Which of 16 crystals that contain tin has a band gap of 2.072 eV, within 0.200 eV? We calculate the band gap one candidate at a time with LAK in VASP 6.6.1. The following table gives the mean nearest-neighbour distance of the candidates, taken from earlier calculations.

| candidate | mean nearest-neighbour distance (Å) |
|---|---|
| SnO2 (rutile) | 2.072 |
| Si3Ge5Sn2 (I-4m2) | 2.523 |
| SnPbB2O6 (R-3) | 1.570 |
| Ta2Ge2SnC (I-4m2) | 2.386 |
| K2GeSnCl6 (Pm) | 2.591 |
| HfGe2Sn (R3m) | 2.697 |
| Re3Sn (Pm-3n) | 2.616 |
| Si2Sn (antifluorite) | 2.831 |
| Sr2SnPbO6 (Fm-3m) | 2.230 |
| Si2Sn (P-3m1) | 2.485 |
| HfSiSn2O8 (Immm) | 1.915 |
| GeSn2C (P-4m2) | 2.426 |
| MgSnB2O6 (R-3) | 1.524 |
| RbKSn8P6O24 (R3) | 1.720 |
| Zn4SiSnO8 (F-43m) | 1.887 |
| SnC (wurtzite) | 2.204 |

The choice of candidates follows earlier results for crystals that contain tin, in which those with a larger mean nearest-neighbour distance mostly show a smaller band gap.

We begin with GeSn2C and obtain a band gap of 0.000 eV. Too low, so we pick HfSiSn2O8, with a smaller mean nearest-neighbour distance of 1.915 Å, and get 3.008 eV. From the last two points, a straight line gave about 2.074 Å for the mean nearest-neighbour distance at the target. SnO2, with 2.072 Å, was nearest among those left and gave 1.944 eV. This crystal matches the target of 2.072 eV, and the search ends.